### Setting the volume per atom of Al3B5As8 (Cm) by biaxial strain in the (010) plane

At which biaxial strain in the (010) plane does the volume per atom of Al3B5As8 (Cm) reach 17.915 Å³, within 0.050 Å³? r2SCAN calculations in VASP 6.6.1 answer this. Calculations are available only at -2, -1, 0, +1 and +2 %.

A first calculation at -2 % returns 16.853 Å³. So far the result is too low. Because stretching a crystal usually gives it more volume, the search moves to 0 %. The result there is 17.385 Å³. A straight line through the last two runs reaches the target at about +2.0 %. The nearest available setting, +2 %, gives 17.904 Å³. This matches the target within the tolerance. The search ends here, after three runs.

Each run mentioned above appears in the table below, earliest first.

```
strain (%),volume per atom (Å³)
-2,16.853
0,17.385
2,17.904
```